## Finding a crystal with a chosen in-plane Young's modulus among single layers

The task is to find a crystal among 12 single layers whose in-plane Young's modulus is 64 N/m. A deviation of 3 N/m is allowed. We calculate one candidate after another with SevenNet-0 in SevenNet.

Previous calculations provide the mean nearest-neighbour distance for all candidates. They are listed in the following table.

```
candidate      mean nearest-neighbour distance (Å)
BiSbTe2Se                                   2.9805
MgCl2                                       2.4710
PtSe2                                       2.5356
Al4In2TeSe3S2                               2.4514
ZrSeS                                       2.6237
Ge3SnC4                                     1.9266
GaInSe2                                     2.5927
BiOF                                        2.4422
InS                                         2.5539
Al3BN4                                      1.6264
VS2                                         2.3620
HfSeS                                       2.5831
```

Earlier data on single layers help here. In these, the in-plane Young's modulus is mostly lower where the mean nearest-neighbour distance is larger. This tells us which candidate to try. We begin with MgCl2, which gives 23 N/m. The result is below the target. The next candidate should have a smaller mean nearest-neighbour distance. We take Ge3SnC4, whose mean nearest-neighbour distance is 1.9266 Å. It gives 89 N/m. This is too high. So we pick a crystal with a larger mean nearest-neighbour distance: VS2, with 2.3620 Å. It gives 64 N/m. The result is close enough to the target. This crystal is the answer.